### Which of the crystals that contain oxygen has the wanted mean nearest-neighbour distance

Aim: among 10 crystals that contain oxygen, find one with a mean nearest-neighbour distance of 2.2954 Å, within 0.0400 Å. Candidates are calculated one by one with PBE+D3(BJ) in CP2K. The mean atomic mass of each candidate is already known:

```
candidate,structure,mean atomic mass (u)
LuBO3,R-3c,46.8
Mg4CdO5,I4/m,29.0
NaTlO2,R-3m,64.8
GeSnCO,R3m,54.8
Bi4PBrO4,C2/m,101.1
NaLaO2,R-3m,48.5
BaSnO3,cubic perovskite,60.8
TeO2,P4_32_12,53.2
Ag2GeO3,Cmc2_1,56.1
SrAl2B2O7,R32,22.9
```

Among crystals that contain oxygen, those whose mean atomic mass is higher have mostly shown a larger mean nearest-neighbour distance in earlier results. The search uses this as a guide. Starting with SrAl2B2O7, the calculated mean nearest-neighbour distance is 1.5560 Å. To go up, the next choice is NaTlO2, whose mean atomic mass of 64.8 u is higher. It gives 2.3732 Å. A straight line through the last two results puts the target at a mean atomic mass of about 60.8 u. Of those left, BaSnO3 comes nearest (60.8 u) and gives 2.2700 Å. With this result the search has found its crystal, after three runs.